# Target volume per atom of BiSbTe3 (P2/m) and the corresponding pressure

We require the pressure that brings the volume per atom of BiSbTe3 (P2/m) to 32.43 Å³ (tolerance 0.07 Å³). Runs were made with the unnamed code at the r2SCAN+D3(BJ) level. Calculations can only be run at the following settings: 0, 0.5, 1 and 1.5 GPa.

At 0 GPa the result is 33.91 Å³. The result stands too high, and pressure lowers the volume per atom. On that basis 0.5 GPa is chosen next and gives 33.36 Å³. A straight line through the last two runs reaches the target at about 1.35 GPa. The nearest available setting is 1.5 GPa, which gives 32.47 Å³. That is close enough to the target, and the search stops at this point.